Wanted is the strain along [0001] under uniaxial stress at which the maximum zone-centre phonon frequency without LO shift of SiC (wurtzite) comes to 991 cm⁻¹, give or take 2 cm⁻¹. The answer comes from calculations with Tersoff in LAMMPS 22 Jul 2025. Runs are possible only at -3, -1.5, 0, +1.5 and +3 %.

The first run is at -3 % and gives 2627 cm⁻¹.
The first run used an end setting. Its result is too high. So the remaining candidates all lie on one side. The run at -1.5 % comes next. It yields 1022 cm⁻¹.
The value moved the right way but is still short of the target. Going on to 0 % gives 990 cm⁻¹.
This lies within the tolerance. The search ends after three runs.
For exactly 991 cm⁻¹, interpolation between the runs gives about -0.05 %.